Calculations with PBEsol, run in GPAW, are used to find the pressure at which Na3LiZn2S4 (Imm2) has a band gap of 1.691 eV to within 0.020 eV. Only the following settings can be calculated: 0, 5, 10 and 20 GPa.

At 0 GPa, the first result is 1.476 eV. Too low at the first, end-of-range setting. That leaves settings on one side only. The next, 5 GPa, gives 1.683 eV. That meets the target of 1.691 eV within the tolerance, and the search stops after two runs.